Our target is an ionisation energy of 6.05 eV for ZnSiN2 (P3m1), within 0.02 eV. We vary the thickness of a film with (11-20) faces and calculate each setting with HSE06@PBE in GPAW. The calculations start from crystal structures that PBE has already relaxed. The answer has to come from a fixed set of settings, because runs are possible only at 4.6, 7.7, 10.7 and 13.8 Å.

The first run, at 13.8 Å, gives 6.00 eV. Our first choice is the setting at one end of the range, and the result is too low. Only one side is left to search. We continue with 10.7 Å, which gives 6.06 eV. That value lies close enough to the target, 6.05 eV, and we stop after two runs.